For CrMoN2 (Pmm2), which biaxial strain in the (001) plane brings the volume per atom to 8.896 Å³? We accept a result within 0.009 Å³. Calculations are done with vdW-DF-cx, using SIESTA. The setting is limited to a fixed set. It can take -1.5, -1, -0.5 and 0 %, and nothing in between.

We start at -0.5 %. The result is 8.955 Å³. The current result is too high. We know that stretching a crystal usually gives it more volume. So we move to -1 %. The result there is 8.894 Å³. The tolerance is met, and no further run is needed.